We want the mean nearest-neighbour distance of CaHfTe3 (Pnma) to come to 2.9057 Å, within 0.0009 Å, and ask which share of Hf replaced by Zr achieves this. The answer comes from PBEsol calculations in VASP. The choice is restricted to 0, 25, 50, 75 and 100 %, since these are the only settings at which a run can be made.

The first run, at 25 %, gives 2.8967 Å. The value is too low, but from one run we cannot tell the direction. So we try 0 %, which gives 2.8965 Å. The result moved the wrong way, so the next run is at 50 %, in the opposite direction. It gives 2.8985 Å.

The last step went the right way but not far enough, so we go on to 100 %. This gives 2.9136 Å. A straight line through the last two runs reaches the target at about 74 %. The nearest setting available is 75 %, which gives 2.9055 Å. That is close enough to the target of 2.9057 Å, so we stop.